# Finding the biaxial strain in the (110) plane at which Al3AsP2 (I-4m2) reaches a target mean nearest-neighbour distance

We look for the biaxial strain in the (110) plane at which Al3AsP2 (I-4m2) has a mean nearest-neighbour distance of 2.3979 Å. A difference of 0.0007 Å is allowed. The runs use GFN1-xTB in tblite. The choice is limited to -0.5, 0, +0.5 and +1 %. A run at a setting in between is not possible.

We start at 0 %. The result is 2.3929 Å. From physics we know that stretching a crystal usually moves its atoms apart. The current value is too low, so we move to +1 %. The result is 2.4000 Å. The linear estimate from the last two runs is about +0.70 %. The closest setting we can use is +0.5 %. There the result is 2.3965 Å. The search ends without a match. The settings +0.5 % and +1 % are next to each other, and 2.3979 Å lies between their results. Both miss the tolerance. +0.5 % comes closest, at 2.3965 Å. Linear interpolation between the two gives about +0.70 %.

All runs described above are listed here in order.

\begin{tabular}{lr}
\hline
strain (\%) & mean nearest-neighbour distance (Å) \\
\hline
0 & 2.3929 \\
1 & 2.4000 \\
0.5 & 2.3965 \\
\hline
\end{tabular}